I sought, among 13 crystals of space group R3m, a crystal with a band gap of 1.1 eV within 0.1 eV. The band gap was computed with B3LYP in VASP 6.6.1, one candidate at a time. The atomic positions and cell shapes are those obtained by an earlier relaxation with r2SCAN. The candidates and their known mean atomic masses are as follows.

| candidate | mean atomic mass (u) |
|---|---|
| InGe3H3O6 | 33.2 |
| Al7Sb2As2P3 | 48.2 |
| Cd7Se3S4 | 82.3 |
| ZnInAsTe | 95.7 |
| ScInO3 | 41.6 |
| YGe3H3O6 | 31.2 |
| ZnInSbTe | 107.4 |
| Al4As2PN | 37.8 |
| Ga5SbAsP3 | 63.8 |
| LuGe3H3O6 | 37.8 |
| Zn3Cd2Te4Se | 101.0 |
| ScGaO3 | 32.5 |
| ScGe3H3O6 | 27.8 |

Among crystals of space group R3m, a higher mean atomic mass has mostly gone together with a smaller band gap in earlier results, and I let this guide my choice. I began with Cd7Se3S4, for which the band gap comes out as 1.8 eV. Too high. The next choice is therefore Zn3Cd2Te4Se, with a higher mean atomic mass of 101.0 u. Its result is 1.6 eV. As the value is too high, I went on to ZnInSbTe, whose mean atomic mass of 107.4 u is higher. The calculation gives 1.1 eV. With this, I have found the crystal sought. The search took three runs.